Using r2SCAN+D3(BJ) in the unnamed code, I searched for the biaxial strain in the (100) plane at which V2W2Te3S5 (Cm) has an in-plane stress of −2.65 GPa, to within 0.50 GPa. The available runs cover -2.4, -1.2, +1.2 and +2.4 % and nothing in between.

At +2.4 % the result is 4.58 GPa. At this point the value was too high, and it is known that more stretching needs more tensile stress. Following that, I tried −1.2 %, which gave −2.59 GPa. That is within the tolerance, so I ended the search here after two runs.